**Ionisation energy of HgSbSeS2 (single layer) as a function of biaxial strain in its plane**

The question is at which biaxial strain in its plane the ionisation energy of HgSbSeS2 (single layer) reaches 5.97 eV, within 0.02 eV. We answer it with PBEsol calculations in GPAW. Only the settings 0, +0.8, +1.6 and +3.2 % can be used here, so any value in between has to be judged from these runs.

The first run, at 0 %, gives 5.84 eV. Starting from an extreme setting, the first result was too low. Settings on that side are exhausted by definition, so we move inward to +1.6 %. The result there is 5.93 eV. The last change helped but fell short. Pushing on to +3.2 % yields 6.03 eV. Neither +1.6 % nor +3.2 % gives a result within the tolerance, although the target of 5.97 eV falls between them and no setting lies in between. The nearer one is +1.6 %, with 5.93 eV. Linear interpolation suggests the target would be reached at about +2.24 %.